Zn2Sn3O8 (C2/m): setting the minimum direct gap by changing the pressure

For Zn2Sn3O8 (C2/m), the pressure is changed until the minimum direct gap is 4.10 eV, within 0.01 eV. All runs are done with PBE0@PBE in GPAW. These calculations start from structures relaxed with a different method, PBEsol. Only the values 0, 1.5, 3 and 4.5 GPa can be sampled in the calculations.

A first run at 0 GPa yields 3.95 eV.
Run one used the outermost setting, and the value came out too low. The remaining settings are all on one side. The search moved to 3 GPa. This run gave 4.08 eV.
The step went the right way. Going further, to 4.5 GPa, gives 4.13 eV.
We found no setting that fits. 3 GPa and 4.5 GPa are neighbouring settings, and their results bracket the target of 4.10 eV. Both fall outside the tolerance. 3 GPa gives the closest value, 4.08 eV. A straight line between the two results meets the target at about 3.6 GPa.